# Screening films that contain nitrogen for a target ionisation energy

The search is for a crystal among 9 films that contain nitrogen whose ionisation energy is 3.44 eV within 0.09 eV. Calculations with PBE in VASP 6.6.1 are done for one candidate at a time.

For each candidate, band gap is already known from earlier calculations and is listed here:

```
candidate       crystal structure                     film  band gap (eV)
TaNO(010)                  P2_1/c                    7.6 Å          0.689
GaAl3N4(11-20)               P3m1                    7.9 Å          2.311
YAl3N4(11-20)                P3m1                    8.2 Å          2.111
ScN(110)                rock salt                    6.4 Å          0.979
AlN(10-10)                      –  14 Å, Al at the surface          2.677
LaY4N5(11-20)                R-3m                    7.0 Å          0.945
HgSnPN(11-20)                P3m1                    3.9 Å          1.250
MgSiN2(100)                Pna2_1                   10.6 Å          2.132
GaN(001)                rock salt                    8.5 Å          0.236
```

For films that contain nitrogen, earlier results show that a larger band gap mostly goes with a higher ionisation energy. This was used to guide the choice.

The search begins with TaNO(010). Its ionisation energy comes out as 3.29 eV.

Too low a value is obtained, so the search moves to a larger band gap. ScN(110), at 0.979 eV, gives 3.50 eV.

The search therefore stops here, since this is the crystal that was sought.